## Determination of the biaxial strain in the (100) plane at which Si4SnC5 (I-4m2) attains a specified strain normal to the plane

This entry documents a search for the biaxial strain in the (100) plane at which Si4SnC5 (I-4m2) attains a strain normal to the plane of −0.22 % (tolerance 0.05 %), using PBE in VASP. Results exist for the settings -1.5, -0.75, +0.75 and +1.5 % only. Intermediate settings were not computed.

Starting at +1.5 %, the value obtained is −0.44 %. As a crystal that is stretched in a plane usually gets thinner across it, and the value obtained so far was too low, the search continued with −0.75 %. The result was 0.27 %.

On a straight line through the last two results, the target lies at approximately +0.80 %. At +0.75 %, the closest available setting, the value is −0.23 %. This value lies within the tolerance of the target, and the search stops after three runs.